We search 14 crystals of space group R3m for a band gap of 4.16 eV, within 0.10 eV, with one GLLB-SC calculation in GPAW per candidate. Structural relaxation was carried out beforehand with PBE.

The mean atomic mass of each candidate is already known:

```
candidate,mean atomic mass (u)
GaCuAsBr,72
Al2SbAs,63
CdPbSe2,119
TiSnPb2O6,68
RbIO3,52
LiCuHBr,38
CdPbTeS,120
Zn2SeS,60
GaAlN2,31
CdPbS2,96
BaTiO3,47
MgHgSe2,96
Ga2AsP,61
Zr2Rh2BiSb,120
```

Earlier results for crystals of space group R3m show that those with a higher mean atomic mass mostly have a smaller band gap, which guides the choice.

1. We start with GaCuAsBr, whose band gap comes out as 1.07 eV.
2. Too low. The next candidate has a lower mean atomic mass: GaAlN2, at 31 u, gives 4.10 eV.

The search therefore ends here, with this crystal as the one sought.